I ask at which pressure the Fermi velocity of Ti2O (CdI2 type) reaches 3.83 ×10⁵ m/s, within 0.01 ×10⁵ m/s, and answer it with PBE calculations in FLEUR. The structures used here had been relaxed beforehand with PBEsol, not with the method of the calculations themselves. Only the settings 0, 2, 4 and 6 GPa are open to calculation.

The run at 4 GPa comes first and gives 3.78 ×10⁵ m/s.

The value is below the target. A single run does not tell me the direction, so I try 0 GPa next and get 3.69 ×10⁵ m/s.

From the last two runs, a straight line points to about 6.2 GPa. At 6 GPa, the nearest available setting, the result is 3.83 ×10⁵ m/s.

With this value inside the tolerance, the search is complete after three runs.